Here the task is to find, among 11 crystals of the CsCl type, a crystal whose density is 5.667 g/cm³, with a tolerance of 0.300 g/cm³. Each candidate is calculated separately with RPBE, running VASP 6.6.1.

I already know the mean atomic mass of all candidates. Here it is:

```
candidate  mean atomic mass (u)
LiF                        13.0
AlNi                       42.8
ScPt                      120.0
AlFe                       41.4
PbSe                      143.1
ScAl                       36.0
HfGe                      125.6
RuSi                       64.6
YHg                       144.7
BiS                       120.5
TiAl                       37.4
```

Earlier results tell me that, for crystals of the CsCl type, the density mostly follows the mean atomic mass. This guides which candidate I try next.

1. I start with TiAl, whose density comes out at 3.755 g/cm³.
2. Since the value lies below the target, I choose a crystal with a higher mean atomic mass. This is RuSi (64.6 u), which gives 8.378 g/cm³.
3. From a linear estimate based on the last two results, the target should lie near a mean atomic mass of 48.6 u. The closest remaining candidate is AlNi (42.8 u). It gives 5.741 g/cm³.

This is close enough to the target of 5.667 g/cm³, so I stop here with this crystal after three runs.